Which of the crystals that contain bismuth has the wanted mean nearest-neighbour distance

There are 10 crystals that contain bismuth to choose from, and the goal is a mean nearest-neighbour distance of 2.018 Å within 0.030 Å. Candidates are calculated in turn with PBEsol in VASP 6.6.1.

The mean atomic mass is already known for every candidate and is listed below.

\begin{tabular}{lrr}
\hline
candidate & structure & mean atomic mass (u) \\
\hline
NiAuSnBi & P3m1 & 146 \\
LuBi2IO4 & P4/mmm & 98 \\
Sn2Pb4Bi2O13 & Imm2 & 81 \\
LaAl2BiO6 & R3 & 50 \\
PbBi & P2\_1/m & 208 \\
NbBiAs2I2 & Imm2 & 118 \\
AlIn2Bi3 & P3m1 & 147 \\
CoBiS3 & P4mm & 73 \\
BiSb & P2/m & 165 \\
ScBiO3 & P3m1 & 60 \\
\hline
\end{tabular}

Among crystals that contain bismuth, a higher mean atomic mass has mostly gone with a larger mean nearest-neighbour distance in earlier results, so the next candidate is chosen accordingly.

First up is BiSb. Its mean nearest-neighbour distance comes out at 2.972 Å. That is too high, so the next pick has a lower mean atomic mass: ScBiO3, with 60 u. It gives 2.212 Å. The result is above the target, so I moved to a crystal with a lower mean atomic mass, namely LaAl2BiO6 at 50 u. It gives 2.001 Å. This is close enough to 2.018 Å, and the search ends here after three runs.